We search for the share of Se replaced by S that brings the bulk modulus of ZnCd3Se4 (Pmm2) to 51.8 GPa, within 0.5 GPa, using PET-OMat-S+D3(BJ) calculations in UPET. Only the settings 0, 25, 50, 75 and 100 % are accessible to the calculations.

The first run, at 50 %, gives 56.8 GPa.

The result exceeds the target, but one run cannot show the direction. A second run, at 100 %, yields 62.0 GPa.

Fitting a straight line to the last two runs puts the target near 2 %. At 0 %, the nearest available setting, the result is 52.1 GPa.

The result meets the target of 51.8 GPa within tolerance, so the search stops here, after three runs.